Locating a crystal of a given ionisation energy among films that contain aluminium

Using LDA in GPAW, we calculate the ionisation energy of 13 films that contain aluminium one by one until one reaches 5.092 eV within 0.030 eV. The table below lists the mean nearest-neighbour distance of every candidate from earlier calculations.

\begin{tabular}{lrrr}
\hline
candidate & crystal structure & film & mean nearest-neighbour distance (Å) \\
\hline
AlGaSbAs(11-20) & P3m1 & 4.1 Å & 2.433 \\
Al2GaP3(010) & Imm2 & 11.7 Å & 2.333 \\
AlIn2Sb3(11-20) & P3m1 & 4.5 Å & 2.674 \\
AlGa4As5(010) & Cm & 6.0 Å & 2.430 \\
Al2PN(11-20) & P3m1 & 6.9 Å & 1.952 \\
GaAlP2(100) & Pmn2\_1 & 3.8 Å & 2.284 \\
Al3As2P(100) & I-4m2 & 9.9 Å & 2.379 \\
Al2InSb3(11-20) & P3m1 & 4.4 Å & 2.623 \\
AlIn2As2P(010) & Cm & 6.2 Å & 2.437 \\
Al2In2As3P(010) & Cm & 8.2 Å & 2.431 \\
NaAlSi(100) & P4/nmm & 8.1 Å & 2.656 \\
AlIn3As4(010) & Cm & 10.5 Å & 2.513 \\
AlN(10-10) & wurtzite & 10.7 Å & 1.830 \\
\hline
\end{tabular}

Among films that contain aluminium, a larger mean nearest-neighbour distance mostly goes with a lower ionisation energy, according to earlier results. The search uses this to pick the next candidate. For AlIn2As2P(010), the first candidate, we obtain an ionisation energy of 5.379 eV. Since the value lies above the target, we choose a larger mean nearest-neighbour distance and calculate AlIn3As4(010) (2.513 Å), which gives 5.168 eV. A linear estimate from the last two results suggests a mean nearest-neighbour distance of about 2.540 Å. Among those left, Al2InSb3(11-20) is nearest, at 2.623 Å. Its result is 5.221 eV. Contrary to the rule of thumb, Al2InSb3(11-20) takes the value further from the target. The mean nearest-neighbour distance alone does not decide the outcome, and we continue. Since the value lies above the target, we choose a larger mean nearest-neighbour distance and calculate AlIn2Sb3(11-20) (2.674 Å), which gives 5.087 eV. With this result the search finds its crystal and stops after four runs.